At what biaxial strain in the (001) plane does the band gap of SiGeN2O (Cm) come to 3.652 eV, to within 0.010 eV? I looked for it with PBEsol, run in VASP 6.6.1. At the moment the only settings I can compute are -1.5, -1, -0.5 and 0 %.

The first run, at 0 %, gives 3.554 eV. Since the first run already used a setting at the end of the range, there was nowhere to go but back. Its value had been too low. I moved to −0.5 %. That run gives 3.613 eV. From the last two runs, a linear estimate gives about −0.83 %. The closest available choice is −1 %. The result there is 3.676 eV. The search ends without a match. The results for −1 % and −0.5 % bracket 3.652 eV, and there is no setting between these two. Still, neither is close enough. I would report −1 %, which gives 3.676 eV and is the closer of the two. A linear estimate puts the crossing at about −0.81 %.